Selection of a crystal with a target band gap from crystals of three elements

A band gap of 2.58 eV, within 0.10 eV, was sought among 11 crystals of three elements by calculating one candidate at a time with GLLB-SC in GPAW 26.7.0. Relaxation of the crystal structures had been carried out with r2SCAN before these calculations. The following table gives the known mean atomic mass of every candidate.

```
candidate         structure  mean atomic mass (u)
AlAgO2             P6_3/mmc                  41.7
SrClF                P4/nmm                  47.4
Ga2TeSe2                 P1                  85.0
SrHfN2                 R-3m                  73.5
Ge3SnTe4                 Cm                 105.9
Cs2PtI6               Fm-3m                 135.8
Al2AsP                 P3m1                  40.0
HfSnS4                 Imma                  70.9
MgGeO2                 Pnma                  32.2
SrSnO3     cubic perovskite                  50.9
Zn3SeS2                P3m1                  56.5
```

Among crystals of three elements, a higher mean atomic mass has been found in earlier results to go mostly with a smaller band gap, and the choice of candidates was guided accordingly.

1. The first candidate is Cs2PtI6, whose band gap was calculated as 1.14 eV.
2. This result is too low, so a candidate with a lower mean atomic mass was taken next: Ge3SnTe4, with a mean atomic mass of 105.9 u. It gave 0.82 eV.
3. The result for Ge3SnTe4 moved away from the target, contrary to the rule of thumb, so the mean atomic mass does not alone determine the outcome. The search was continued. As the value fell short of the target, Ga2TeSe2, whose mean atomic mass is lower at 85.0 u, was calculated next and gave 2.09 eV.
4. A straight line through the last two results indicates a mean atomic mass near 76.9 u. Among those left, SrHfN2 (73.5 u) is nearest and gave 1.76 eV.
5. The calculation for SrHfN2 contradicted the rule of thumb by moving away from the target. Other factors besides the mean atomic mass are therefore involved, and the search was continued. A crystal with a lower mean atomic mass was needed after this low value, and Zn3SeS2, at 56.5 u, was calculated, giving 2.58 eV.

Since the result corresponds to the target of 2.58 eV, this crystal was taken as the one sought.